We determine the pressure at which GeS (rock salt) has a density of 4.51 g/cm³. The tolerance is 0.03 g/cm³. Calculations use r2SCAN as implemented in VASP. Calculations are available only at 0, 2.5, 5 and 7.5 GPa.

We start at 0 GPa. This gives 4.44 g/cm³.

The current result is too low. It is known that pressure raises the density. This points to 2.5 GPa, which yields 4.60 g/cm³. The target of 4.51 g/cm³ lies between the results for 0 GPa and 2.5 GPa. These are neighbouring settings. Neither result lies within the tolerance. The closest is 0 GPa, with 4.44 g/cm³. Linear interpolation reaches the target at about 1.1 GPa.